At what strain along [001] under uniaxial stress is the density of Ti5MoN6 (C2/m) equal to 6.137 g/cm³, within 0.005 g/cm³? r2SCAN calculations in VASP give the answer. The available settings are -3.6, -2.4, -1.2 and 0 %, and no others can be run.

The search starts at 0 %, with a result of 6.033 g/cm³. The current value is too low. It is known that stretching a crystal usually lowers its density. This points to −1.2 %, and the run there gives 6.067 g/cm³. A straight line through the two latest runs points to about −3.7 %. The run at −3.6 %, closest to it, gives 6.138 g/cm³. This meets the target of 6.137 g/cm³ within the tolerance, and the search ends after three runs.